## Finding the strain along [100] under uniaxial stress that gives ZrO2 (Pca2_1) a target volume per atom

The task is to find the strain along [100] under uniaxial stress at which the volume per atom of ZrO2 (Pca2_1) reaches 11.29 Å³, within 0.01 Å³. Each run is a rigid-ion Morse calculation in LAMMPS. The workflow accepts -2.4, -1.2, 0, +1.2 and +2.4 % as settings and no others.

The first run, at 0 %, gives 11.41 Å³. The result is too high, and because stretching a crystal usually gives it more volume, the search moves to -1.2 %. This run gives 11.35 Å³. The linear estimate from the last two runs is about -2.4 %. The run at -2.4 %, the closest available setting, gives 11.29 Å³. With this result inside the tolerance, the workflow finishes after three runs.